# Finding the biaxial strain in the (001) plane that gives Mg2Zn3O5 (Imm2) its target in-plane stress

The question for Mg2Zn3O5 (Imm2) is at which biaxial strain in the (001) plane its in-plane stress reaches 0.67 GPa, within 0.07 GPa. We answer it with rigid-ion Morse calculations in LAMMPS 22 Jul 2025. For this study, runs are limited to -1, -0.5, +0.5 and +1 %, with nothing in between.

First up is +0.5 %, giving 0.34 GPa.

So far the result is too low. We know that more stretching needs more tensile stress, so that points to +1 % as the next setting. It gives 0.64 GPa. The search ends here, since this is within the tolerance. Total: two runs.